This section describes a search among 9 crystals of three elements for a band gap of 3.06 eV (tolerance 0.20 eV). Candidates were calculated sequentially with PBEsol0 in VASP 6.6.1. The atomic positions and cell parameters used were those obtained from a previous r2SCAN relaxation.

The table below lists the candidates together with their mean atomic mass, which is known in advance.

| candidate | structure | mean atomic mass (u) |
|---|---|---|
| CdSnP2 | I-42d | 73.27 |
| Sc3TaO7 | C222_1 | 38.89 |
| Ta2MoO8 | Cmm2 | 53.26 |
| GaInAs2 | P3m1 | 83.60 |
| AgInTe2 | I-42d | 119.47 |
| BaTiO3 | R3m | 46.64 |
| ScInO3 | R-3 | 41.55 |
| NaMgF3 | Pnma | 20.86 |
| Hg4Se3S | P-43m | 133.92 |

For crystals of three elements, earlier calculations indicate that the band gap is mostly smaller where the mean atomic mass is higher. This relation informed the order in which candidates were examined. Starting with NaMgF3, the calculated band gap is 10.02 eV. As the result exceeds the target, we turned to AgInTe2, whose mean atomic mass is higher (119.47 u). The calculated value is 1.42 eV. The value lies below the target. The next candidate, GaInAs2, has a lower mean atomic mass of 83.60 u and yields 1.09 eV. That GaInAs2 lies further from the target than expected shows that the mean atomic mass is not all that matters. Since the result is too low, a candidate with a lower mean atomic mass was selected, namely Ta2MoO8 (53.26 u), which gives 3.16 eV. Its value matches the target of 3.06 eV within the tolerance, so this is the crystal being looked for.